Crystals of three elements with a desired Young's modulus

Using UPET 0.3.1 with PET-OMat-S, we screen 13 crystals of three elements one by one for a Young's modulus of 48.05 GPa within 9.00 GPa. The mean nearest-neighbour distance of each candidate is known from earlier calculations, as listed below.

```
candidate     structure  mean nearest-neighbour distance (Å)
Ga3InSb4            R3m                               2.7098
Zr3Te2Se           Cmcm                               2.8301
V2CrRh5              Cm                               2.6123
La2ZnAg          P4/mmm                               3.2629
AlCo2Mo         Heusler                               2.5483
LiGaSe2           I-42d                               2.4750
Fe2SbAs            Amm2                               2.4619
Hf3PtSi4             Pm                               2.5589
Mn2Ni9Pt         P4/mmm                               2.5175
HfCoSi     half-Heusler                               2.5037
Hf5CN4             R-3m                               2.2669
NaCdSb           P4/nmm                               3.0745
HfVN2               R3m                               2.0038
```

Guided by earlier results, in which crystals of three elements with a larger mean nearest-neighbour distance mostly show a lower Young's modulus, the search proceeds accordingly.

1. The first candidate, V2CrRh5, gives 261.64 GPa.
2. This is too high, so a crystal with a larger mean nearest-neighbour distance follows: La2ZnAg (3.2629 Å), giving 55.09 GPa.

With this result, the crystal matching 48.05 GPa is found.